Screening crystals of space group Pm-3m by bulk modulus

Among 13 crystals of space group Pm-3m, we look for one whose bulk modulus is 86.8 GPa, to within 10.0 GPa. Each candidate is calculated in turn with HSE06, using the unnamed code. We begin from the mean nearest-neighbour distance of the candidates, available from earlier calculations and listed below.

| candidate | mean nearest-neighbour distance (Å) |
|---|---|
| Hf3InN4 | 2.28 |
| Cd8Cu3Pt | 2.73 |
| Y3InO | 2.58 |
| Y3MgO | 2.62 |
| Y3CdN | 2.61 |
| CdPb3Se4 | 3.03 |
| HfTi3CN3 | 2.16 |
| Al3InSe4 | 2.78 |
| HfTa3CN3 | 2.22 |
| La3GaO | 2.71 |
| HfNb3CN3 | 2.22 |
| Cd8CuPt3 | 2.76 |
| Cd3PbSe4 | 2.91 |

The choice is guided by what earlier results show for crystals of space group Pm-3m: a larger mean nearest-neighbour distance usually comes with a lower bulk modulus.

1. The search starts with Cd8CuPt3. Its bulk modulus is 73.5 GPa.
2. Since the value is too low, the next candidate is La3GaO, with a smaller mean nearest-neighbour distance of 2.71 Å. Its result is 72.7 GPa.
3. Against expectation, La3GaO ends up further from the target. The mean nearest-neighbour distance is a guide, not a law, and the search continues. Since the value is too low, the next candidate is Y3MgO, with a smaller mean nearest-neighbour distance of 2.62 Å. Its result is 73.3 GPa.
4. To bring the value up, we move to a smaller mean nearest-neighbour distance and take Y3CdN, at 2.61 Å. The calculation gives 87.3 GPa.

The result meets the target of 86.8 GPa within the tolerance, and this crystal is the one sought.